Which of 11 crystals of space group P-6m2 has a mean nearest-neighbour distance of 2.424 Å, within 0.010 Å? Runs with rVV10 in the unnamed plane-wave code test one candidate at a time.

For every candidate, the mean atomic mass is known in advance. It is listed below.

| candidate | mean atomic mass (u) |
|---|---|
| AlBSb2 | 70.3 |
| PtMoS4 | 69.9 |
| RePBr | 99.0 |
| ScB5N6 | 15.3 |
| NbVS4 | 45.3 |
| ZnSnTe2 | 109.8 |
| ReAsBr | 113.7 |
| ReSbBr | 129.3 |
| TiTeS | 69.2 |
| NbSbS4 | 57.2 |
| TaNbS4 | 67.0 |

Earlier results for crystals of space group P-6m2 show a trend. Those with a higher mean atomic mass mostly have a larger mean nearest-neighbour distance. This guides the choice of candidates.

First candidate: ZnSnTe2. Its mean nearest-neighbour distance comes out at 2.794 Å.

Above the target. Next candidate: AlBSb2, with a lower mean atomic mass of 70.3 u. Result: 2.429 Å.

This crystal is the one sought. The search ends.